Exercise: search 11 crystals that contain silicon for an effective hole mass of 1.250 mₑ. The tolerance is 0.060 mₑ. We calculate one candidate at a time with rev-vdW-DF2 in CP2K 2026.2. We already know the minimum direct gap for every candidate from earlier calculations. They are collected in the following table.

| candidate | structure | minimum direct gap (eV) |
|---|---|---|
| SiSe2 | Ibam | 1.71 |
| ZrSiGe4N8 | C2/m | 0.64 |
| HfSiC2 | P3m1 | 1.24 |
| Si2SnO6 | C2 | 3.43 |
| Mg2SiSnAs4 | I-4 | 0.79 |
| HfSiGe4N8 | C2/m | 0.86 |
| TiSiC2 | R3m | 1.35 |
| SiSe2 | C222_1 | 1.71 |
| Si2Sn | Imm2 | 0.76 |
| SiGe2 | Imma | 0.43 |
| SiSnS2F2 | Pmn2_1 | 1.74 |

Earlier results for crystals that contain silicon show a trend. Those with a larger minimum direct gap mostly have a larger effective hole mass. We use this to guide the choice.

1. A first calculation for ZrSiGe4N8 yields an effective hole mass of 0.357 mₑ.
2. We are below the target. We therefore move to a larger minimum direct gap. The candidate SiSe2 (Ibam) has 1.71 eV and gives 1.263 mₑ.

The result for SiSe2 (Ibam), 1.263 mₑ, meets the target of 1.250 mₑ. The search took two runs.